**Searching sulfur-doped crystals for a given change in volume per atom**

The aim is to find, among 14 sulfur-doped crystals, a crystal whose change in volume per atom is 2.2 %, to within 0.2 %. Candidates are calculated one after the other using PET-OMat-S in UPET. Here are the candidates together with their distance to the site's neighbours, as found in earlier calculations.

```json
[
  {"candidate": "AlN", "crystal structure": "rock salt", "defect": "S-doped, cell of 54 atoms", "mean distance to neighbours (Å)": 2.225},
  {"candidate": "GaSb", "crystal structure": "zinc blende", "defect": "S-doped, cell of 32 atoms", "mean distance to neighbours (Å)": 2.569},
  {"candidate": "TaNb3N4", "crystal structure": "P-6m2", "defect": "S-doped, cell of 32 atoms", "mean distance to neighbours (Å)": 2.366},
  {"candidate": "SrHBr", "crystal structure": "P4/nmm", "defect": "S-doped, cell of 48 atoms", "mean distance to neighbours (Å)": 3.141},
  {"candidate": "Al3InAs3P", "crystal structure": "R3m", "defect": "S-doped, cell of 48 atoms", "mean distance to neighbours (Å)": 2.501},
  {"candidate": "Hf2Ta2NbC5", "crystal structure": "C2/m", "defect": "S-doped, cell of 30 atoms", "mean distance to neighbours (Å)": 2.480},
  {"candidate": "ZrHf7CN7", "crystal structure": "Cm", "defect": "S-doped, cell of 32 atoms", "mean distance to neighbours (Å)": 2.455},
  {"candidate": "Si3N4", "crystal structure": "I-43d", "defect": "S-doped, cell of 28 atoms", "mean distance to neighbours (Å)": 2.111},
  {"candidate": "Ga7Sb6As", "crystal structure": "R3m", "defect": "S-doped, cell of 42 atoms", "mean distance to neighbours (Å)": 2.560},
  {"candidate": "Zn3Al2Se6", "crystal structure": "R3", "defect": "S-doped, cell of 44 atoms", "mean distance to neighbours (Å)": 2.401},
  {"candidate": "Ta2NbC3", "crystal structure": "Immm", "defect": "S-doped, cell of 30 atoms", "mean distance to neighbours (Å)": 2.482},
  {"candidate": "HfWN2", "crystal structure": "Pmm2", "defect": "S-doped, cell of 32 atoms", "mean distance to neighbours (Å)": 2.370},
  {"candidate": "MgZn2HgSe4", "crystal structure": "Pmm2", "defect": "S-doped, cell of 32 atoms", "mean distance to neighbours (Å)": 2.500},
  {"candidate": "Ga5InAs3P3", "crystal structure": "Pm", "defect": "S-doped, cell of 24 atoms", "mean distance to neighbours (Å)": 2.562}
]
```

Earlier results for sulfur-doped crystals show that those with a larger distance to the site's neighbours mostly have a smaller change in volume per atom, which helps guide the choice.

First up is S-doped Zn3Al2Se6, with a result of -0.8 %. Too low. Moving to a smaller distance to the site's neighbours, the next choice is S-doped Si3N4 (2.111 Å), which yields 4.2 %. A linear estimate based on the last two results gives a distance to the site's neighbours of about 2.227 Å. Since S-doped AlN is nearest among those left, at 2.225 Å, it is calculated next and gives 2.3 %. That matches 2.2 % within the tolerance, so this crystal is the one sought, found after three runs.